**Which of the crystals of space group Amm2 reaches the wanted formation energy**

Task: among 13 crystals of space group Amm2, find one whose formation energy is -3.0461 eV/atom, within 0.1000 eV/atom. The formation energy comes from r2SCAN calculations in VASP 6.6.1, done one at a time. The known mean atomic masses of the candidates are listed below.

```
candidate      mean atomic mass (u)
Cs3KTi2Ag4Te8                   110
AlIn2BSb2As2                     83
TaW2MoP4                         96
In3BSb2As2                       94
Ga3InAsN3                        55
Ga4In4As3P5                      70
Ni2Pd4Sn3                       100
CoPd5Ge3                         90
GePb4C3                         117
MgHf4ZnO10                       60
Ba2TiPbO6                        63
SrTi2PbO6                        49
Al3NiCuRh                        51
```

The search relies on a trend seen in earlier results for crystals of space group Amm2. Those with a higher mean atomic mass mostly have a higher formation energy. The first candidate is Ga3InAsN3. Its formation energy comes out as -0.3025 eV/atom. Since the value is too high, SrTi2PbO6 is chosen next for its lower mean atomic mass, 49 u. It gives -3.0350 eV/atom. This crystal meets the target, which ends the search after two runs.